### Search for a Young's modulus target among crystals of two elements

Which of the 14 crystals of two elements has a Young's modulus of 107.01 GPa, to within 5.00 GPa? Calculations with RPBE in SIESTA answer this, taking one candidate at a time.

The table lists the volume per atom of each candidate as obtained in earlier calculations.

| candidate | structure | volume per atom (Å³) |
|---|---|---|
| Al2Co | I4/mmm | 13.00 |
| TiO2 | Fd-3m | 25.03 |
| ZnSe | zinc blende | 24.51 |
| SiO2 | P3_221 | 13.12 |
| MgPb3 | P-6m2 | 31.58 |
| Al2O3 | R-3c | 8.87 |
| GaAs | zinc blende | 25.15 |
| WS3 | ReO3 type | 26.29 |
| HgTe | wurtzite | 36.88 |
| MgSe | zinc blende | 28.24 |
| SiO2 | P4_12_12 | 14.18 |
| ZnTe | wurtzite | 30.57 |
| CdTe | wurtzite | 37.34 |
| ZrO2 | I4_1/amd | 14.90 |

Rule from earlier results, limited to crystals of two elements: a larger volume per atom mostly goes with a lower Young's modulus. This rule guides the choice.

Starting with CdTe, the calculated Young's modulus is 33.17 GPa. The result falls short of the target. The next candidate has a smaller volume per atom: MgSe (28.24 Å³), giving 50.33 GPa. The value is below the target, which calls for a smaller volume per atom. ZnSe, at 24.51 Å³, gives 69.57 GPa. From a straight line through the two latest results, the volume per atom sought is about 17.25 Å³, so ZrO2, whose volume per atom of 14.90 Å³ is nearest among those remaining, is calculated next. It gives 106.02 GPa. This is the crystal sought. The search is complete after four runs.